Here is our question. At which thickness of a film with (100) faces does the mean nearest-neighbour distance of Ti2N (rutile) reach 2.02 Å, within 0.01 Å? We answer it with PBE calculations in VASP. Only the following settings can be chosen for a run: 5, 7.4, 9.9 and 12.4 Å.

We begin at 7.4 Å. The first run gives 2.04 Å.

The target is lower than this. With only one run, the direction is unknown. So we also calculate at 9.9 Å, which yields 2.05 Å.

The last step went the wrong way. So we move to the other side, to 5 Å. It gives 2.02 Å.

We have hit the target within the tolerance. The search is over.